Exercise: the mean nearest-neighbour distance of AlCoCu2 (P-3m1) as a function of the strain along [0001] under uniaxial stress

The task in this exercise is to find the strain along [0001] under uniaxial stress that brings the mean nearest-neighbour distance of AlCoCu2 (P-3m1) to 2.5326 Å, to within 0.0006 Å, using EAM as implemented in LAMMPS 22 Jul 2025. Calculations are available only at the following settings: -0.75, 0, +0.75 and +1.5 %.

A first calculation at +0.75 % returns 2.5402 Å. Recall that stretching a crystal usually moves its atoms apart. The value so far being too high, the next run takes −0.75 %, and the result is 2.5325 Å. This is within the tolerance, so the search ends.